The question here is which biaxial strain in the (110) plane gives ZrSnPb2O6 (P4mm) an in-plane stress of -1.4 GPa, within 0.3 GPa. We calculate the in-plane stress with PET-MAD-S 1.6, using UPET. Only the settings -1, -0.5, +0.5 and +1 % are open to us for calculations.

The first run, at +1 %, gives 2.5 GPa.

So far the result is too high. We know that more stretching needs more tensile stress. This points to +0.5 %, which yields 1.3 GPa.

The last two runs suggest, by a straight line, that the target lies at about -0.63 %. We therefore run at -0.5 %, the closest available choice, and get -1.4 GPa.

The search stops here, with three runs in total, because this value matches -1.4 GPa closely enough.

The following table summarises each run of this search in the order it takes place.

```
strain (%)  in-plane stress (GPa)
1                             2.5
0.5                           1.3
-0.5                         -1.4
```